# Screening crystals of two elements for a target electronic permittivity

One candidate at a time, the electronic permittivity is calculated with r2SCAN+D3(BJ) in the unnamed plane-wave code until one of 12 crystals of two elements gives 2.962 within 0.200.

Candidates and their minimum direct gap from prior calculations:

```
candidate	structure	minimum direct gap (eV)
GeO2	Pbcn	2.912
SiO2	C222_1	6.400
GeO2	P3_121	4.295
AuBr	I4_1/amd	2.139
GaN	wurtzite	2.412
Mg3As2	Pn-3m	1.400
GaP	zinc blende	2.480
Mg3P2	Pn-3m	1.524
GeC	P3m1	3.617
BeO	P4_2/mnm	8.218
AlAs	wurtzite	2.346
Ge3N4	P6_3/m	2.747
```

Guide for the search: in crystals of two elements, earlier results pair a larger minimum direct gap mostly with a lower electronic permittivity.

For AlAs, calculated first, the result is 8.162.

Since the value is above the target, SiO2 follows, with its larger minimum direct gap of 6.400 eV. It gives 2.193.

A smaller minimum direct gap should raise the result. Candidate GeO2 (P3_121) (4.295 eV) gives 2.980.

This crystal meets the target within tolerance, found after three runs. End of search.